The problem is to find which of 9 crystals of space group Cc has a transverse speed of sound of 2.18 km/s, within 0.05 km/s. The transverse speed of sound is calculated with r2SCAN in the unnamed plane-wave code, for one candidate at a time.

The mean nearest-neighbour distance of each candidate is known from earlier calculations and is listed in the following table.

| candidate | mean nearest-neighbour distance (Å) |
|---|---|
| NaH3SeO5 | 1.379 |
| CdSnAsP | 2.562 |
| ZnSnAsP | 2.437 |
| MgAg2SnTe3S | 2.605 |
| Sc4Ga2Ge3O15 | 1.850 |
| Ag2HgSnTe3S | 2.626 |
| NaH3SO5 | 1.309 |
| InCuSeS | 2.380 |
| CdAg2SnTe3S | 2.622 |

Among crystals of space group Cc, a larger mean nearest-neighbour distance has mostly gone together with a lower transverse speed of sound in earlier results. We use this tendency to choose among the candidates.

The first calculation, for Sc4Ga2Ge3O15, yields a transverse speed of sound of 3.88 km/s. The result exceeds the target. We therefore turn to Ag2HgSnTe3S, whose mean nearest-neighbour distance is larger at 2.626 Å, and obtain 1.43 km/s. A straight line through the last two results puts the target at a mean nearest-neighbour distance of about 2.388 Å. Of the remaining candidates, InCuSeS comes nearest (2.380 Å), and it gives 2.20 km/s. The result matches the target of 2.18 km/s within the tolerance, so this is the crystal we were looking for.